One of 13 crystals that contain platinum is to be found whose basal-plane product of resistivity and mean free path is 8.908 ×10⁻¹⁶ Ω m², to within 0.200 ×10⁻¹⁶ Ω m². PBEsol calculations in VASP 6.6.1 treat one candidate at a time.

Each candidate's Fermi velocity, as found in earlier calculations, is given in the table.

| candidate | structure | mean Fermi velocity (×10⁵ m/s) |
|---|---|---|
| MnNiPt | P3m1 | 3.03 |
| NbPtIrRu | P4mm | 3.99 |
| Cu3Pt | I4/mmm | 7.24 |
| CoNiPt2 | R3m | 3.54 |
| NiCu2Pt | R-3m | 4.32 |
| Zn3Pt | P-6m2 | 7.55 |
| Al2NiPt | P4/mmm | 7.58 |
| AlCu2Pt | R-3m | 6.35 |
| InPt2Ir | P4/mmm | 4.74 |
| PtTe | WC type | 5.22 |
| TiAlCoPt | P4mm | 2.80 |
| Al2CuPt | P3m1 | 6.90 |
| PtRhIr2 | I4/mmm | 4.48 |

For crystals that contain platinum, a higher Fermi velocity has mostly gone with a larger basal-plane product of resistivity and mean free path in earlier results, and the choice follows this.

For Cu3Pt, the first candidate, the basal-plane product of resistivity and mean free path is 10.198 ×10⁻¹⁶ Ω m².

Too high, so next a crystal with a lower Fermi velocity: AlCu2Pt, at 6.35 ×10⁵ m/s. It gives 6.967 ×10⁻¹⁶ Ω m².

A linear estimate puts the target at a Fermi velocity of about 6.88 ×10⁵ m/s. Al2CuPt, at 6.90 ×10⁵ m/s, is the nearest remaining candidate and gives 8.990 ×10⁻¹⁶ Ω m².

The search is over: this is the crystal sought. Total: three runs.